# Finding the biaxial strain in the (100) plane at which SnO (Pmn2_1) reaches a given band gap

At what biaxial strain in the (100) plane does the band gap of SnO (Pmn2_1) reach 2.28 eV, within 0.01 eV? To be settled by TASK calculations in VASP 6.6.1. Structures were relaxed beforehand with r2SCAN+D3(BJ). The available settings are -1.5, -1, -0.5 and 0 %. No runs are possible between or beyond them.

Starting at 0 % gives 2.41 eV.

An end setting was used first and its value is too high. Only one side is left to search, and -1 % comes next, with 2.32 eV.

A straight line through the last two runs reaches the target at about -1.44 %. Nearest available setting is -1.5 %, which gives 2.28 eV.

That meets the target of 2.28 eV within tolerance. No further runs needed.